At which biaxial strain in the (001) plane does the density of Ga3In5Se5S3 (Pm) reach 4.89 g/cm³, within 0.01 g/cm³? Calculations with SevenNet-0+D3(BJ) in SevenNet answer this. Runs are possible only at 0, +1, +2 and +3 %.

The search starts at 0 % with a result of 4.95 g/cm³. The current value is too high. Since stretching a crystal usually lowers its density, the next run uses +2 %, which gives 4.83 g/cm³.

Drawing a straight line through the last two runs puts the target at about +1.0 %. The run at +1 %, nearest to it, gives 4.89 g/cm³. This is within the tolerance, so the search ends.